## Finding the biaxial strain in the (001) plane that gives NbSi2 (I4/mmm) a wanted volume per atom

Question: what biaxial strain in the (001) plane gives NbSi2 (I4/mmm) a volume per atom of 14.25 Å³, within 0.02 Å³? Runs at several settings with LDA in VASP answer it. The available settings are -0.5, 0, +0.5 and +1 %. Runs at other values are not possible.

The first run, at 0 %, gives 14.32 Å³. So far the result is too high. From physics we know that stretching a crystal usually gives it more volume. Following that, the next run is at -0.5 %, which gives 14.21 Å³. No available setting meets the tolerance. The target 14.25 Å³ falls between the results of the neighbouring settings -0.5 % and 0 %. Of these, -0.5 % comes closest, at 14.21 Å³. Drawing a straight line between the two results, the target would be reached at about -0.32 %.